Using GPAW with HSE06@PBE, we search for the biaxial strain in the (0001) plane at which the band gap of GaSe (R3m) equals 1.39 eV to within 0.04 eV. Before these calculations, the structures were relaxed with a different method, r2SCAN+D3(BJ). We are restricted here to a fixed set of settings, namely -1.2, 0, +1.2 and +2.4 %.

Our starting point is 0 %. There the result is 1.70 eV.

The value is above the target. With only one run we cannot yet tell the direction, so we try −1.2 % next, which gives 1.96 eV.

A linear estimate from the last two runs points to about +1.4 %. The nearest setting we can use is +1.2 %, and it gives 1.38 eV.

Since this falls within the tolerance, the search ends after three runs.